Which of 10 crystals of space group P-3m1 that contain nickel has a net spin moment per atom of 2.2 μB, within 0.1 μB? The net spin moment per atom is calculated for one candidate at a time with PBE in Quantum ESPRESSO 7.5.

The mean nearest-neighbour distance of each candidate is known from earlier calculations. The table lists it.

| candidate | mean nearest-neighbour distance (Å) |
|---|---|
| Cr5NiTe6 | 2.806 |
| Co3Ni2Cu | 2.484 |
| Mn3Co2Ni | 2.486 |
| Ni2Pt | 2.525 |
| Co3Ni2Ag | 2.490 |
| NiPd | 2.535 |
| Ni2Pd | 2.516 |
| Co3Ni2Pd | 2.486 |
| Co3Ni2Ru | 2.499 |
| Fe3Co2Ni | 2.456 |

Earlier results on crystals of space group P-3m1 that contain nickel give a trend. Where the mean nearest-neighbour distance is larger, the net spin moment per atom is mostly smaller. The choice of candidate follows it.

The first candidate is Ni2Pt. Its net spin moment per atom comes out at 0.5 μB. That is too low. The next candidate has a smaller mean nearest-neighbour distance. It is Fe3Co2Ni, at 2.456 Å, and it gives 2.1 μB. This crystal meets the target of 2.2 μB. The search stops here.